This search sought the biaxial strain in the (0001) plane giving IrSn (NiAs type) a strain normal to the plane of 1.4 %, within 0.1 %. All runs used PBEsol with the unnamed plane-wave code. Runs were possible only at -1.6, -0.8, +0.8 and +1.6 %.

The first run, at +1.6 %, gave -1.3 %. The last value came out too low. As a crystal that is stretched in a plane usually gets thinner across it, the appropriate side was clear, and -0.8 % produced 0.7 %.

The last two results, joined by a straight line, pointed to about -1.64 %. The nearest setting was -1.6 %, which gave 1.4 %. That met the target of 1.4 % within the tolerance, which closed the search.

The table below records every run from this study in the order it was carried out.

| strain (%) | normal strain (%) |
|---|---|
| 1.6 | -1.3 |
| -0.8 | 0.7 |
| -1.6 | 1.4 |